# Pressure as a control on the lattice parameter c of ZrTi3O8 (P-4m2)

To determine the pressure that gives ZrTi3O8 (P-4m2) a lattice parameter c of 9.8569 Å (within 0.0300 Å), I performed calculations with PBE in VASP. Calculations are available only at the following settings: 0, 4, 8, 12 and 16 GPa.

A first calculation at 0 GPa yields 9.9932 Å. It is known that pressure usually shortens the lattice parameters. With the current value too high, this points me towards 4 GPa, where the result is 9.8605 Å. This lies within the tolerance of the target, so I end the search here, after two runs.